How the pressure can be chosen to give NbRu3 (Cu3Au type) a set volume per atom

Our aim is to find the pressure at which NbRu3 (Cu3Au type) has a volume per atom of 14.786 Å³, within 0.030 Å³. To this end we carry out a series of MACE-MPA-0 calculations in MACE. We should keep in mind that runs are possible only at 0, 2.5, 5, 7.5 and 10 GPa.

The first run, at 2.5 GPa, gives 14.920 Å³. To correct a value that is too high, we use the fact that pressure lowers the volume per atom. It points to 5 GPa as the next setting, for which we find 14.780 Å³. That falls within the tolerance, so no further runs are needed, and the search is complete after two runs.